The question was at which share of As replaced by P the Young's modulus of In2CdSnAs4 (I-42m) reaches 85.7 GPa, to within 0.8 GPa. I've tried to answer it with r2SCAN calculations in VASP 6.6.1. Bear in mind that the only settings available for runs are 0, 25, 50, 75 and 100 %.

The first run, at 0 %, gave 70.2 GPa. The opening run took the setting at one limit of the range and fell short. Every remaining candidate therefore lay on one side, and 25 % came next, giving 74.4 GPa. A straight line through the last two runs reaches the target at about 92 %. The nearest available setting is 100 %, which gave 85.5 GPa. That falls within the tolerance, so no further runs were needed.